The aim is the pressure at which Ti3Co2Cu2 (I4/mmm) has a lattice parameter a of 2.924 Å (tolerance 0.003 Å). Runs were done with PBEsol in VASP 6.6.1. There are no runs outside 0, 3, 6, 9 and 12 GPa, so intermediate settings cannot be checked.

A first run at 3 GPa yields 2.964 Å. The last value is too high, and pressure usually shortens the lattice parameters. The next setting is therefore 9 GPa, with a result of 2.935 Å. The last two runs, joined by a straight line, reach the target at roughly 11.3 GPa. At 12 GPa, the nearest possible setting, the result is 2.923 Å. This meets the target within the tolerance. Total: three runs.